The target is a volume per atom of 13.24 Å³ for AlGaIn2N4 (P3m1), within 0.01 Å³, and the variable to adjust is the strain along [11-20] under uniaxial stress. Each run was a calculation with PBEsol in VASP. For this part of the report, the only settings that could be modelled were -1.6, -0.8, 0, +0.8 and +1.6 %.

Starting at 0 % gives a value of 13.15 Å³.
It is known that stretching a crystal usually gives it more volume. As the result up to this point was too low, this pointed towards +1.6 %, which gave 13.24 Å³.
As this falls within the tolerance, no further runs were needed.